Which of these 13 crystals that contain aluminium has an elastic constant C12 of 78 GPa, to within 7 GPa? To find out, we calculate the elastic constant C12 for one candidate at a time, using SevenNet-0 in SevenNet. Here are the candidates together with their volumes per atom, taken from earlier calculations.

| candidate | structure | volume per atom (Å³) |
|---|---|---|
| NbAl4C4 | P-3m1 | 11.6 |
| AlB3P2N2 | P3m1 | 9.9 |
| AlCo | CsCl type | 11.6 |
| ZrAlMo4N6 | P-3m1 | 10.4 |
| ScAlGaInSe6 | R3 | 23.7 |
| Al4SbAsP2 | P-42m | 23.3 |
| Al2CoCuRu2 | P4/mmm | 13.0 |
| AlInAu | half-Heusler | 21.8 |
| AlGa3In2P6 | P3m1 | 22.6 |
| AlCu | CsCl type | 13.3 |
| Zr4AlGaC2 | P-6m2 | 17.5 |
| Zn2Al2CdO6 | R3m | 11.5 |
| Al2SeO2 | I4/mmm | 12.4 |

Let us use what is already known about crystals that contain aluminium. For these crystals, earlier results show that a larger volume per atom mostly comes with a lower elastic constant C12, and this helps us decide which candidate to try.

First we take AlCu, for which the elastic constant C12 is 110 GPa.

Since the value exceeds the target, the next candidate should have a larger volume per atom. The calculation for Zr4AlGaC2, whose volume per atom is 17.5 Å³, gives 80 GPa.

This falls within the tolerance, so the search is complete after two runs, and this crystal is our answer.